### A target Grüneisen parameter among crystals of three elements

The search covers 10 crystals of three elements. The goal is a Grüneisen parameter within 0.1 of 1.6, computed with PET-OMAD-S in UPET for one candidate after another. The formation energy of every candidate is known from earlier calculations and listed below.

\begin{tabular}{lr}
\hline
candidate & formation energy (eV/atom) \\
\hline
Sc3PbC (Pm-3m) & -0.758 \\
Rb3KCl4 (Pm-3m) & -1.972 \\
ZrNbC2 (P4/mmm) & -0.808 \\
GaAlSb2 (I-42d) & -0.118 \\
LiMgN (half-Heusler) & -0.718 \\
HfAlPd2 (P6\_3/mmc) & -0.846 \\
TaNbC2 (P-3m1) & -0.347 \\
LaY3S4 (Pm-3m) & -2.099 \\
GaBP2 (P3m1) & -0.164 \\
NaLi3Te2 (Pn-3m) & -0.953 \\
\hline
\end{tabular}

In earlier results on crystals of three elements, the Grüneisen parameter was mostly smaller for those with a higher formation energy. This trend guides the choice. For Sc3PbC, the first candidate, the calculated Grüneisen parameter is 1.4. This is too low, so the next candidate has a lower formation energy: HfAlPd2, at −0.846 eV/atom. It gives 1.7. This is the crystal the search was looking for. It took two runs.